For PbSe (rock salt), where does the band gap hit 0.415 eV, to within 0.020 eV, as we vary the thickness of a film with (110) faces? We find out with SCAN in VASP 6.6.1. The starting point is a set of structures relaxed with PBE, a different method from the one behind these results. Keep in mind, though, that runs are possible at 6.6, 11, 15.4 and 19.8 Å and nowhere in between.

Our opening run at 19.8 Å yields 0.481 eV. The first run lay at the limit of the available settings, and its value is too high. Of the settings left, 15.4 Å is taken next. The result is 0.427 eV. That is close enough, and with two runs made the search is finished.